This section determines which strain along [111] under uniaxial stress brings the volume per atom of NaCl (rock salt) to 22.05 Å³ within 0.03 Å³, using PBEsol in Quantum ESPRESSO 7.5. Calculations are available only at -3, -1.5, 0, +1.5 and +3 %.

The initial run is made at 0 % and gives 21.94 Å³.

So far the value is too low. It is known that stretching a crystal usually gives it more volume. The next run accordingly used +3 % and obtained 22.21 Å³.

From a linear estimate through the last two points, the target lies at about +1.2 %. The next run therefore uses +1.5 % and gives 22.07 Å³.

The result is close enough to 22.05 Å³ to lie within the tolerance, so the search stops here.